The task is to find the strain along [100] under uniaxial stress at which TaNbRu6 (P4/mmm) has a uniaxial stress of −3.07 GPa. A deviation of 0.30 GPa is allowed. Each run is a calculation with r2SCAN, done in VASP. The allowed settings are -1.5, -0.75, +0.75 and +1.5 %. We cannot run a calculation at any other setting.

Start with +0.75 %. The calculation returns 1.85 GPa. We have a value that is too high. It is known that more stretching needs more tensile stress. This points to −1.5 % as the next setting. That run gives −3.15 GPa. This is within the tolerance, so the search ends. If we interpolate between the runs, the value −3.07 GPa lies at about −1.464 %.